Calculations with r2SCAN in the unnamed code are used to find which of 9 crystals that contain chromium has an elastic constant C33 of 112.6 GPa, within 10.0 GPa. They are made for one candidate at a time. We begin from the volume per atom of the candidates, available from earlier calculations and listed below.

| candidate | structure | volume per atom (Å³) |
|---|---|---|
| Cr2N | P-31m | 9.47 |
| Ta8Cr | I4/mmm | 17.34 |
| CrMoC2 | P4/mmm | 9.78 |
| CrPt4 | I4/m | 15.02 |
| CsCrS2 | R-3m | 23.12 |
| Rb3Cr2Cl9 | P6_3/mmc | 27.14 |
| CrBiO3 | R32 | 12.85 |
| Cr2Ga | I4/mmm | 12.25 |
| CrPd4 | I4/m | 14.83 |

In earlier results for crystals that contain chromium, the crystals whose volume per atom is larger mostly have an elastic constant C33 that is lower. This trend guides the choice. For CrPd4, the first candidate, the calculation gives an elastic constant C33 of 198.4 GPa. Too high. Following the rule of thumb, we choose Ta8Cr, whose volume per atom of 17.34 Å³ is larger, and find 300.7 GPa. Against expectation, Ta8Cr ends up further from the target. The volume per atom is a guide, not a law, and the search continues. To bring the value down, we move to a larger volume per atom and take CsCrS2, at 23.12 Å³. The calculation gives 116.4 GPa. Its result lies within the tolerance of the target, so this is the crystal sought, found after three runs.